Finding a crystal with a wanted Fermi velocity among crystals that contain nitrogen

We search 9 crystals that contain nitrogen for a Fermi velocity of 7.837 ×10⁵ m/s, within 0.300 ×10⁵ m/s. Candidates are calculated one by one with RPBE in the unnamed plane-wave code. The table below shows the volume per atom of each candidate, as found in earlier calculations.

| candidate | structure | volume per atom (Å³) |
|---|---|---|
| TiWCN | R3m | 10.3 |
| ZrN | rock salt | 12.3 |
| NbN | rock salt | 11.0 |
| Ti2CN | R-3m | 10.1 |
| ZrMoN2 | P-6m2 | 11.2 |
| V2CN | R-3m | 9.1 |
| Zr2CN | R-3m | 12.8 |
| HfN | rock salt | 12.0 |
| HfMoN2 | P-6m2 | 11.1 |

Earlier results for crystals that contain nitrogen link the two properties: a larger volume per atom usually means a higher Fermi velocity. We use this to choose.

1. Starting with ZrMoN2, we obtain 2.434 ×10⁵ m/s.
2. That is too low. So we take a crystal with a larger volume per atom: Zr2CN, at 12.8 Å³. It gives 8.008 ×10⁵ m/s.

The target was 7.837 ×10⁵ m/s, and this crystal meets it. We stop after two runs.